A target surface energy: choosing among films that contain gallium

To find which of 11 films that contain gallium has a surface energy of 0.64 J/m², within 0.04 J/m², we run PBE calculations in VASP on one candidate at a time.

From earlier calculations we already know the mean nearest-neighbour distance for each candidate:

| candidate | crystal structure | film | mean nearest-neighbour distance (Å) |
|---|---|---|---|
| AlGaSbAs(010) | Cm | 10.5 Å | 2.523 |
| GaInN2(10-10) | R-3m | 3.7 Å | 2.043 |
| Al3Ga2Sb5(11-20) | R3m | 6.6 Å | 2.689 |
| AlGaPN(11-20) | R3m | 7.1 Å | 1.990 |
| Ga2AsP(100) | C2/m | 19.7 Å | 2.391 |
| GaBP2(100) | P-4m2 | 15.8 Å | 2.119 |
| YAlGaN3(100) | P2_1 | 5.1 Å | 1.914 |
| GaCuSe2(110) | I-42d | 8.0 Å | 2.389 |
| AlGaO3(11-20) | R-3 | 9.9 Å | 1.865 |
| Ga3AsN2(100) | I-4m2 | 7.0 Å | 2.021 |
| GaIn2P3(100) | I-4m2 | 6.1 Å | 2.479 |

In earlier results for films that contain gallium, the surface energy mostly falls as the mean nearest-neighbour distance rises, so a larger mean nearest-neighbour distance points to a lower surface energy. This guides our choice.

The first candidate is GaInN2(10-10), with a surface energy of 1.39 J/m². Too high. We pick a crystal with a larger mean nearest-neighbour distance, AlGaSbAs(010) (2.523 Å), and get 0.45 J/m². Draw a straight line through the last two results: it reaches the target at a mean nearest-neighbour distance of about 2.426 Å. Among those left, Ga2AsP(100) with 2.391 Å is nearest. Its result is 0.92 J/m². From the last two results, a linear estimate gives a mean nearest-neighbour distance of about 2.470 Å. We take GaIn2P3(100), the nearest remaining crystal at 2.479 Å, and get 0.66 J/m². This crystal meets the target within the tolerance, and the search ends after four runs.